### Tuning the change in volume per atom of SrHfCuO4 (I4mm) by pressure

This search aimed to find the pressure that brings the change in volume per atom of SrHfCuO4 (I4mm) to -6.15 %, within 0.20 %. All runs used PET-OMat-S in UPET. Only the settings 2.5, 5, 7.5 and 10 GPa were available for the runs.

We started at 5 GPa, which gave -3.38 %.

Because the value was too high and one run gave no direction, we made a second run at 2.5 GPa. It came out at -1.76 %.

Drawing a straight line through the last two results put the target near 9.3 GPa. The closest setting we could use was 10 GPa. It gave -6.23 %.

This was within the tolerance, so the search ended after three runs.